Calculations with PBE in FLEUR MaX-R8.1 tell us at which biaxial strain in the (0001) plane the minimum direct gap of MgZnO2 (R3m) equals 1.745 eV within 0.004 eV. We use crystal structures that PBEsol relaxed beforehand. The available runs use -2.4, -1.2, 0, +1.2 and +2.4 %, and nothing lies in between.

At +2.4 %, the first calculation yields 1.661 eV. The search starts at the end of the available range, but the value there is too low. As a result, every remaining candidate lies on one side, and 0 % comes next. It yields 1.722 eV. From a straight line through the last two points, the target lies at about -0.9 %. The nearest setting, -1.2 %, gives 1.742 eV. That is close enough to the target of 1.745 eV, and the search ends here.